**Biaxial strain in the (10-10) plane needed for a given volume per atom in KSnAs (P6_3mc)**

At which biaxial strain in the (10-10) plane does KSnAs (P6_3mc) reach a volume per atom of 30.1 Å³, within 0.1 Å³? Runs with PBEsol in VASP answer this. Only -2, -1, 0, +1 and +2 % are open for calculation.

The first calculation, at 0 %, returns 31.0 Å³. As stretching a crystal usually gives it more volume, a value that is too high calls for a step toward −1 %. That run gives 30.5 Å³. Straight-line estimate: −1.8 %. Next run at −2 %, the nearest available, returns 30.1 Å³. Close enough to the target of 30.1 Å³. Search finished.

The table below lists every run from this entry in order of execution.

| strain (%) | volume per atom (Å³) |
|---|---|
| 0 | 31.0 |
| −1 | 30.5 |
| −2 | 30.1 |